Among 12 crystals of space group P-3m1, I looked for one with a minimum direct gap of 1.23 eV, give or take 0.20 eV. Each candidate was calculated separately with HSE06@PBE in GPAW. The atomic positions and cells were relaxed with r2SCAN first, and the calculations here were run on those structures.

These are the candidates, along with their mean atomic mass, which is already known:

| candidate | mean atomic mass (u) |
|---|---|
| MgHfIn2O6 | 53 |
| Sb2O3 | 58 |
| CaMg2As2 | 48 |
| Ba4Nb2O9 | 59 |
| KAlMo2O8 | 32 |
| Bi2O3 | 93 |
| CaZn2As2 | 64 |
| YAl2BiO6 | 45 |
| La2Se2S | 94 |
| As2O3 | 40 |
| LaYAl2O6 | 38 |
| CsMo2BiO8 | 55 |

The earlier results for crystals of space group P-3m1 point to a trend: a higher mean atomic mass mostly goes along with a smaller minimum direct gap. That's what guides the choice here. First up: CaMg2As2, with a minimum direct gap of 2.40 eV. That's too high, so next is a crystal with a higher mean atomic mass: CaZn2As2, at 64 u. It gives 1.17 eV. This one meets the target of 1.23 eV, so the search ends here after two runs.